Finding the pressure that gives HfSnO4 (R-3m) a target density

For HfSnO4 (R-3m), find the pressure that gives a density of 9.554 g/cm³, within 0.010 g/cm³. Method PBEsol, program VASP. Only 0, 2.5, 5 and 7.5 GPa are available as settings.

Start at 0 GPa, giving 9.273 g/cm³. The value is too low. Since pressure raises the density, the next setting is 5 GPa, which gives 9.463 g/cm³. A straight line through the last two runs reaches the target near 7.4 GPa. The nearest available setting is 7.5 GPa, which gives 9.552 g/cm³. That meets the target of 9.554 g/cm³ within tolerance after three runs. Search complete.